**Tuning the volume per atom of Ba2LaNbO6 (C2/m) by biaxial strain in the (001) plane**

The question is at which biaxial strain in the (001) plane the volume per atom of Ba2LaNbO6 (C2/m) reaches 15.957 Å³, within 0.020 Å³. It is answered by calculations with PET-OMAD-S in UPET. At settings other than -3, -2, -1 and 0 %, no runs could be done.

The first run, at 0 %, gives 16.084 Å³. It is known that stretching a crystal usually gives it more volume. With the current value too high, the search therefore moves to −1 %, where the result is 15.950 Å³. This result is close enough to the target of 15.957 Å³, so the search stops here, after two runs in total. Interpolating between the calculated points, exactly 15.957 Å³ would be reached at about −0.95 %.